The pressure that gives InP (zinc blende) a chosen volume per atom

At what pressure does the volume per atom of InP (zinc blende) come to 25.34 Å³, within a tolerance of 0.05 Å³? Calculations with r2SCAN in VASP 6.6.1 are used to find out. Calculations for this entry are available only at 0, 1, 2 and 3 GPa.

A first calculation at 0 GPa returns 25.73 Å³. The value so far is too high, and since pressure lowers the volume per atom, the next setting to try is 2 GPa, which gives 25.04 Å³. Taking a straight line through the previous two runs, the target falls at about 1.1 GPa, and the closest setting that can be used, 1 GPa, produces 25.37 Å³. With this the result falls inside the tolerance, so no further runs are needed.